# Finding the pressure that gives PbTiO3 (cubic perovskite) a target lattice parameter a

Which pressure brings the lattice parameter a of PbTiO3 (cubic perovskite) to 3.888 Å, within 0.003 Å? The answer is sought with PBEsol in ABINIT. Calculations are available only at the following settings: 0, 2.5, 5, 7.5 and 10 GPa.

The search begins at 0 GPa, with a result of 3.918 Å.
The value so far is too high. Since pressure usually shortens the lattice parameters, the next run moves to 5 GPa, which gives 3.886 Å.
That falls within the tolerance, which ends the search. It took two runs in total.